Finding the right strain along [110] under uniaxial stress for a chosen volume per atom in Mg2ZnCdO4 (P4/mmm)

For Mg2ZnCdO4 (P4/mmm), the aim is a volume per atom of 11.161 Å³, within 0.010 Å³. The question is what strain along [110] under uniaxial stress gets there, and PBE calculations in VASP 6.6.1 answer it. The calculations can only be run at a fixed set of settings: -2, -1, 0, +1 and +2 %.

The first run, at 0 %, gives 11.054 Å³. It is well established that stretching a crystal usually gives it more volume. Given that the current value is too low, +1 % is the natural next choice, and it yields 11.105 Å³. Drawing a straight line through the last two results points to roughly +2.1 %. The closest setting on offer, +2 %, yields 11.157 Å³. This lands close enough to the target of 11.161 Å³, and the search stops there.